Calculations with MACE-MPA-0 in MACE are used to locate the biaxial strain in the (0001) plane at which Mn3Fe3Sn2 (P-6m2) has an in-plane stress of 2.83 GPa, within 0.60 GPa. Calculations are available only at -3, -1.5, +1.5 and +3 %.

The initial run is made at -3 % and gives -7.42 GPa.

It is known that more stretching needs more tensile stress. Given a result that is too low, the search continued with +1.5 %, which gave 2.68 GPa. This satisfies the tolerance around the target 2.83 GPa, and the search concludes after two runs.